Among 12 crystals that contain selenium, I searched for the one whose density is 4.4 g/cm³, with a tolerance of 0.1 g/cm³. I calculated the density for each candidate in turn using MACE-MPA-0 in MACE 0.3.16.

I started from the known mean atomic mass of the candidates, listed below.

```
candidate,structure,mean atomic mass (u)
Zn3CdSe2S2,R3m,66.3
Y4TeSeO4,Cmmm,62.6
CuSe,Cmcm,71.3
MgSnPbSe3,P3m1,97.9
Zn6TeSe3S2,P3m1,68.4
BaZrSeO2,P4/mmm,67.9
NaLiCu2Se2,Immm,52.5
Cd5Se2S3,R-3m,81.6
LiSbSe2,P3m1,71.7
Hg2SeS,R-3m,128.1
Mg4Te2SeS,Pm,57.9
AlGaSe2,I4/mcm,63.7
```

Earlier results for crystals that contain selenium show that those with a higher mean atomic mass mostly have a higher density. I used this to guide my choice.

For BaZrSeO2, the first candidate, I got a density of 5.6 g/cm³. Because the result was too high, I looked for a lower mean atomic mass and chose NaLiCu2Se2 at 52.5 u. I got 3.4 g/cm³. A straight line through the last two results puts the target at a mean atomic mass of about 59.5 u. Of the candidates left, Mg4Te2SeS (57.9 u) comes nearest, and it gave 3.2 g/cm³. The result of Mg4Te2SeS went against the trend I had assumed, which means the mean atomic mass does not explain everything. I continued with the remaining candidates. To bring the result up, I went to Zn3CdSe2S2, which has a higher mean atomic mass (66.3 u). Its result was 4.7 g/cm³. From a linear estimate based on the last two results, the target should lie near a mean atomic mass of 64.6 u. The closest remaining candidate was AlGaSe2, at 63.7 u, which gave 4.4 g/cm³. I took this crystal as the answer, having made five runs.